### Setting the minimum optical phonon frequency of Al2O3 (R-3c) through the choice of pressure

We seek the pressure at which the minimum optical phonon frequency of Al2O3 (R-3c) reaches 310 cm⁻¹ within 1 cm⁻¹, using calculations with PBEsol in the unnamed plane-wave code. The accessible settings are limited to 0, 3, 6, 9 and 12 GPa.

The calculation at 12 GPa comes first and gives 320 cm⁻¹. With the first run at an end of the range and its value too high, the remaining candidates all lie on one side. 9 GPa comes next and yields 315 cm⁻¹.

A straight line through the last two runs reaches the target at about 6.0 GPa. The nearest available setting, 6 GPa, gives 310 cm⁻¹. This is within tolerance of the target, and the search ends.